**Selecting from crystals of space group P2_13 a crystal with a wanted longitudinal speed of sound**

Task: search 12 crystals of space group P2_13 for a longitudinal speed of sound of 3.2 km/s within 0.1 km/s, running PET-OMAD-S in UPET 0.3.1 for one candidate at a time.

Start from volume per atom, known for each candidate from earlier calculations.

| candidate | volume per atom (Å³) |
|---|---|
| NiAsSe | 16.130 |
| Na3PSe3 | 24.270 |
| FeSi | 10.663 |
| PtAsN | 13.213 |
| PdAsS | 17.387 |
| PdSbS | 19.512 |
| IrSbSe | 19.708 |
| CoSbS | 15.918 |
| AlPt | 14.406 |
| NiAsS | 14.765 |
| ZrSO | 15.218 |
| PdBiSe | 22.046 |

Earlier results for crystals of space group P2_13 show volume per atom and longitudinal speed of sound mostly moving in opposite directions: a larger volume per atom, a lower longitudinal speed of sound. The next candidate is chosen accordingly.

First, NiAsS. Its longitudinal speed of sound comes out as 5.8 km/s. Since the value is too high, PdBiSe follows, its volume per atom being larger at 22.046 Å³. It yields 3.6 km/s. The last two results, on a straight line, meet the target at a volume per atom of about 23.370 Å³. Nearest among those left: Na3PSe3, 24.270 Å³, giving 3.2 km/s. Its value matches 3.2 km/s within the tolerance, so this is the crystal looked for.